My aim in this section is to find the pressure at which Cs2Ni3P2I2 (Fmm2) attains a lattice parameter a of 6.095 Å, to within 0.010 Å. The calculations were done with PBEsol, using VASP. The available data are limited to the settings 0, 0.5, 1 and 2 GPa.

The first run, at 0 GPa, gives 6.302 Å. It is known that pressure usually shortens the lattice parameters. With the current value too high, this points me towards 0.5 GPa, where the result is 6.242 Å. A linear estimate from the last two results places the target near 1.73 GPa. I therefore ran at 2 GPa, the closest setting available, which gives 6.092 Å. This lies within the tolerance of the target, so I end the search here, after three runs.